### A search of crystals that contain nitrogen for a given band gap

The target is a band gap of 0.997 eV, within 0.100 eV. The candidates are 14 crystals that contain nitrogen. They are calculated one after the other with PBE in VASP. Structure relaxation was done separately, with r2SCAN.

The table lists the mean atomic mass of each candidate, which is already known:

| candidate | structure | mean atomic mass (u) |
|---|---|---|
| YScIn2N4 | P3m1 | 52.4 |
| Ti2N | rutile | 36.6 |
| SiGe2PbN4 | I-4 | 54.6 |
| ScAlN2 | I-42d | 25.0 |
| GeSn2N4 | P2_1/m | 52.3 |
| AlIn7AsN7 | Pm | 62.7 |
| Zr2HfN3 | Immm | 67.2 |
| Sc4AlGaN6 | C2/m | 30.0 |
| AlGa4BN6 | P3m1 | 33.4 |
| B3PN2 | Imm2 | 15.2 |
| HfNbCN | P2/m | 74.4 |
| Al2BN3 | P3m1 | 17.8 |
| Zn2GeSnN4 | Pc | 47.3 |
| YSc2Ga2N5 | Imm2 | 38.8 |

For crystals that contain nitrogen, mean atomic mass and band gap mostly move in opposite directions in earlier results. A higher mean atomic mass thus points to a smaller band gap. This rule is limited to crystals that contain nitrogen. YScIn2N4 is calculated first and gives 0.838 eV. This is too low. The next candidate should have a lower mean atomic mass. GeSn2N4, at 52.3 u, gives 0.599 eV. Contrary to the rule of thumb, GeSn2N4 moved the result away from the target. The mean atomic mass does not account for everything. More candidates follow. Since the result is too low, the next choice is Zn2GeSnN4, with a lower mean atomic mass of 47.3 u. The calculation gives 0.931 eV. This is within the tolerance. The search is complete.